Ta3VWC5 (Imm2) and biaxial strain in the (001) plane: a step-by-step search for a wanted mean nearest-neighbour distance

This search asks which biaxial strain in the (001) plane gives Ta3VWC5 (Imm2) a mean nearest-neighbour distance of 2.1870 Å, with a tolerance of 0.0010 Å. The answer comes from a series of calculations with MACE-MPA-0 in MACE. Only -1, 0, +1 and +2 % are available as settings for the runs, and any answer must be chosen from among them.

At 0 %, the starting point of the search, the result is 2.1785 Å.
With a value that is too low, we can use what physics tells us to pick the next setting. In this case stretching a crystal usually moves its atoms apart, which points toward +1 %, and that setting gives 2.1836 Å.
Using a straight line through the last two points, we estimate that the target lies at about +1.7 %. The run at +2 %, the nearest available setting, yields 2.1876 Å.
This is close enough to 2.1870 Å to count as a match, so no further runs are needed. In total we made three runs.

It helps to see the runs side by side, so the table that follows collects them in the order we ran them.

```
strain (%)  mean nearest-neighbour distance (Å)
0                                        2.1785
1                                        2.1836
2                                        2.1876
```